# Which biaxial strain in the (010) plane gives NaHO (P2_1/m) the wanted minimum direct gap

To find the biaxial strain in the (010) plane at which NaHO (P2_1/m) has a minimum direct gap of 2.806 eV (within 0.009 eV), I ran PBEsol calculations in VASP 6.6.1. Only 0, +0.75, +1.5 and +2.25 % are available as settings for the runs.

A first calculation at 0 % returns 2.988 eV. The opening run was at the limit of the settings and gave too high a value. All other settings are therefore on the same side, and +1.5 % came next. It returned 2.863 eV. A linear estimate from the last two points puts the target near +2.18 %. The closest setting that can be run is +2.25 %, and it gives 2.801 eV. That is within the tolerance, so the search stops here.